At what share of O replaced by Ge does the refractive index at 193 nm of SnO2 (rutile) reach 2.398, within 0.030? We answer this with PBEsol calculations in VASP. The calculations can be done at 0, 6.25, 12.5 and 25 %. No other settings are available.

At 12.5 %, the first run gives 1.948. Too low. We do not yet know which way the setting should move. A second run at 25 % gives 1.747. That step went the wrong way. So the next run is at 6.25 %, on the other side. It gives 2.049. The value moved toward the target, but not all the way. The next setting is 0 %, further on. There we get 2.379. That is within the tolerance, so the search stops here.

The table below lists all of these runs, in the order they were made.

```
share replaced (%)  refractive index at 193 nm
12.5                                     1.948
25                                       1.747
6.25                                     2.049
0                                        2.379
```